Which biaxial strain in the (0001) plane gives AlGa2In3P6 (P3m1) a band gap of 0.754 eV, within 0.006 eV? Calculations with rev-vdW-DF2 in CP2K 2026.2 settle this. A relaxation with PBEsol provides the crystal structures for these calculations. We pick the answer from -2.4, -1.2, 0, +1.2 and +2.4 %, because those are the only settings we can run.

Our first run uses -2.4 % and returns 0.773 eV. We begin at the edge of the range and get a value that is too high. This leaves one direction open, so we continue with 0 % and obtain 0.681 eV. We take -1.2 % next, as the target lies between the values at -2.4 % and 0 %. This run gives 0.742 eV. The search ends without a match. The neighbouring settings -2.4 % and -1.2 % bracket 0.754 eV, yet both results miss the tolerance. -1.2 % comes closest at 0.742 eV, and linear interpolation between the two puts the target at about -1.7 %.